## Searching crystals that contain phosphorus for a crystal of given phonon-limited electron mobility at 300 K

I looked for a crystal among 16 crystals that contain phosphorus whose phonon-limited electron mobility at 300 K is 597 cm²/(V s) to within 80 cm²/(V s), computing one at a time with PBEsol in Quantum ESPRESSO 7.5. The mobility also draws on other calculations: HSE06 bands from VASP, and GGA electron–phonon couplings from Quantum ESPRESSO.

The effective electron mass of every candidate is already known from previous calculations:

```
candidate	structure	electron mass (mₑ)
Al3AsP2	P3m1	0.32
Al2AsP	P-4m2	0.29
B3PN2	I-4m2	0.41
GaBP2	R3m	0.31
AlB2PN2	I-4m2	0.33
BPSe4	I-4	0.84
InBSbP	R3m	0.32
AlInP2	R3m	0.32
GaBPN	P3m1	0.24
AlP	wurtzite	0.32
GaInP2	R3m	0.08
InP	zinc blende	0.04
Li3P	Fm-3m	0.45
B3P2N	Imm2	0.39
AgPN2	I-42d	0.46
GaP	zinc blende	0.31
```

Going by past results for crystals that contain phosphorus, those with a larger effective electron mass mostly show a lower phonon-limited electron mobility at 300 K, and the candidate is chosen accordingly.

InP goes first and gives a phonon-limited electron mobility at 300 K of 3654 cm²/(V s). Above the target. A larger effective electron mass is tried with AgPN2 (0.46 mₑ), which gives 231 cm²/(V s). By a linear estimate the target needs an effective electron mass of about 0.42 mₑ. I ran B3PN2 (0.41 mₑ), the nearest remaining, and got 493 cm²/(V s). A straight line through the last two results puts the target at an effective electron mass of about 0.39 mₑ. Closest among those left is B3P2N (0.39 mₑ), which gives 583 cm²/(V s). This crystal fits, so the search stops.